Among 9 crystals of space group C222 that contain phosphorus, the search is for one with a lattice parameter c of 5.4885 Å within 0.0300 Å, using PBEsol calculations in VASP, one candidate at a time. Already known for all candidates, the mean atomic mass is listed below.

```
candidate     mean atomic mass (u)
Ga6AsP5                      54.01
In6AsP5                      76.56
Al3AsP2                      36.30
Ga4B2SbAsP4                  51.76
AlGaIn4Bi4P2                121.15
ZnCd3P8                      54.20
Al6AsP5                      32.64
Al3P2N                       26.15
Al2Ga4As5P                   61.54
```

For crystals of space group C222 that contain phosphorus, earlier results point to a link: a higher mean atomic mass usually comes with a larger lattice parameter c. The search uses this as a guide.

For In6AsP5, the first candidate, the lattice parameter c comes out as 5.9141 Å. Too high. Next comes Ga6AsP5, whose mean atomic mass is lower, at 54.01 u, and its result is 5.4722 Å. Thus the crystal being looked for is found after two runs.